## Which strain along [010] under uniaxial stress yields the wanted minimum direct gap for Sb2Se3 (Pnma)

Runs with PBE+D3(BJ) in VASP search for the strain along [010] under uniaxial stress that brings the minimum direct gap of Sb2Se3 (Pnma) to 0.831 eV, within 0.006 eV. Runs are possible only at -1.5, 0, +1.5 and +3 %.

At +3 %, the first result is 0.715 eV. Already at an end of the range, the first run gave a value that is too low. That leaves settings on one side only. Next is +1.5 %, which gives 0.794 eV. The change helped but did not suffice. At -1.5 %, further along, the value is 0.835 eV. That is within the tolerance of the target, so the search ends.